## A search over the share of La replaced by Sc for a target mean nearest-neighbour distance of LaAlO3 (cubic perovskite)

This search targets a mean nearest-neighbour distance of 1.9718 Å (within 0.0040 Å) for LaAlO3 (cubic perovskite) by varying the share of La replaced by Sc. All runs use PBEsol in VASP 6.6.1. The settings available to me were 0, 25, 50, 75 and 100 %, and I have no results in between.

I begin at 25 %, where I find 2.0198 Å. Since the result is too high and one run does not indicate the direction, I add a run at 75 %, which gives 1.9737 Å. This is close enough to 1.9718 Å to meet the tolerance, and I stopped there.